**Finding the biaxial strain in the (001) plane that gives Nb3W4Mo (Cmm2) a chosen volume per atom**

We seek the biaxial strain in the (001) plane at which Nb3W4Mo (Cmm2) has a volume per atom of 16.713 Å³, to within 0.030 Å³, and we use PET-OMat-S in UPET to find it. The calculations cover only the settings -2, -1, 0, +1 and +2 %.

We start the search at 0 %, which gives 16.862 Å³. The value so far is too high. Since stretching a crystal usually gives it more volume, the next run moves to -2 %, which gives 16.514 Å³. A linear estimate from the last two runs places the target near -0.9 %. We run at -1 %, the closest available setting, and obtain 16.693 Å³. This meets the target 16.713 Å³ within the tolerance and ends the search after three runs.

The table below collects the runs just described and keeps the order in which they were carried out.

| strain (%) | volume per atom (Å³) |
|---|---|
| 0 | 16.862 |
| -2 | 16.514 |
| -1 | 16.693 |